The question is which of 12 crystals of space group R-3c reaches a maximum zone-centre phonon frequency without LO shift of 1469.9 cm⁻¹ within 40.0 cm⁻¹. Calculations with PBEsol in VASP address one candidate at a time. The table below lists the volume per atom of every candidate, taken from earlier calculations.

| candidate | volume per atom (Å³) |
|---|---|
| TaAgO3 | 11.97 |
| Ga2S3 | 17.95 |
| YF3 | 20.28 |
| Ga2Se3 | 21.27 |
| CaGeO3 | 14.19 |
| MgCO3 | 9.28 |
| SrHfO3 | 13.47 |
| LuPO3 | 12.71 |
| LaAlS3 | 19.92 |
| CaCS3 | 22.20 |
| CaCO3 | 12.20 |
| CaSiO3 | 13.62 |

Among crystals of space group R-3c, a larger volume per atom mostly goes with a lower maximum zone-centre phonon frequency without LO shift, according to earlier results. The search uses this.

The search begins with SrHfO3, which gives 823.2 cm⁻¹. The value is too low. MgCO3, with a smaller volume per atom of 9.28 Å³, comes next and gives 1447.9 cm⁻¹. This meets the target. Result: MgCO3, 1447.9 cm⁻¹, after two runs.